The question for this part of the work was at what biaxial strain in the (001) plane the volume per atom of Ge3Sn (P2_1/m) comes to 24.37 Å³, within 0.06 Å³. We answered it with LDA calculations in CP2K 2026.2. Only the settings -0.8, 0, +0.8 and +1.6 % were available for runs, and no values between them have been computed.

We began at -0.8 % and obtained 24.20 Å³. Since stretching a crystal usually gives it more volume, and the value found so far was too low, the search shifted to 0 %, where the result was 24.48 Å³. The search ended without a setting that meets the tolerance. The target of 24.37 Å³ lies between the results for the neighbouring settings -0.8 % and 0 %, but neither comes close enough, and the nearer of the two is 0 % with 24.48 Å³. A straight line between the two results reaches the target at about -0.31 %.